In this example we search among 11 crystals of space group P4/mmm. The goal is a Debye temperature of 277.8 K, within 20.0 K. We run PBEsol calculations in Quantum ESPRESSO 7.5, one candidate after another. For each candidate, the mean nearest-neighbour distance has been calculated before. These values are collected below.

\begin{tabular}{lr}
\hline
candidate & mean nearest-neighbour distance (Å) \\
\hline
SrCdO2 & 2.301 \\
SrZrAl2O6 & 1.975 \\
Ca2TeSe & 3.048 \\
GeSnS2 & 2.778 \\
CaPbS2 & 2.889 \\
Ca2SeS & 2.875 \\
SrAuO2 & 2.248 \\
NiIrSi4 & 2.368 \\
SrLa & 3.754 \\
ScZrN2 & 2.250 \\
PtIr & 2.734 \\
\hline
\end{tabular}

For crystals of space group P4/mmm, a larger mean nearest-neighbour distance mostly goes with a lower Debye temperature. Earlier results show this. It helps us pick the next candidate. The first candidate is SrZrAl2O6. Its Debye temperature comes out as 779.6 K. The target is lower than this. We move to a crystal with a larger mean nearest-neighbour distance. That is Ca2TeSe, at 3.048 Å. The result is 285.6 K. This crystal fits. The search is over.